# How the density of HfSnSe2S2 (C2) depends on share of S replaced by Te: status of the search

The aim of this search is the share of S replaced by Te that brings the density of HfSnSe2S2 (C2) to 4.818 g/cm³ within 0.040 g/cm³. All runs use r2SCAN in VASP. I have set up calculations at 0, 25, 50, 75 and 100 % only. Settings between these values are not possible.

My first calculation was at 75 %. The result is 5.171 g/cm³.

This is too high. One run does not tell me which direction to go, so I made a second run at 25 %, which gives 4.825 g/cm³.

That is close enough to the target of 4.818 g/cm³, and the search ends here.